Screening of films that contain gallium for a chosen electron affinity

The question here is which of 10 films that contain gallium has an electron affinity of 3.64 eV, within 0.03 eV. I calculated the electron affinity for one candidate at a time with r2SCAN in VASP 6.6.1.

I list below the band gap of the candidates, as known from earlier calculations.

| candidate | crystal structure | film | band gap (eV) |
|---|---|---|---|
| Ga5P4N(100) | Imm2 | 3.7 Å | 2.384 |
| GaIn2Sb2As(11-20) | P3m1 | 8.8 Å | 0.984 |
| Al2GaInN4(010) | Cm | 6.5 Å | 1.945 |
| Li3AlGa2Se3S3(010) | Cm | 11.0 Å | 2.531 |
| Al5GaN6(10-10) | P31m | 14.1 Å | 3.493 |
| GaAlN2(100) | Pca2_1 | 10.9 Å | 2.583 |
| AlGa5N6(10-10) | P31m | 4.8 Å | 1.722 |
| Ga3AlN4(010) | Cm | 6.3 Å | 2.424 |
| Ga3In3Sb2As4(010) | Cm | 19.2 Å | 0.537 |
| AlGaO3(010) | Cc | 8.4 Å | 3.698 |

Earlier results show a tendency among films that contain gallium: a larger band gap mostly goes with a smaller electron affinity. This served as a guide for the choice.

I began with AlGa5N6(10-10), which gave 4.01 eV. The value was too high. Li3AlGa2Se3S3(010) has a larger band gap (2.531 eV) and gave 3.49 eV. From the last two results, a linear estimate pointed to a band gap of about 2.298 eV. Among the remaining candidates, Ga5P4N(100) was closest, with 2.384 eV, and its result was 3.63 eV. With this result inside the tolerance, this crystal is the one sought, found after three runs.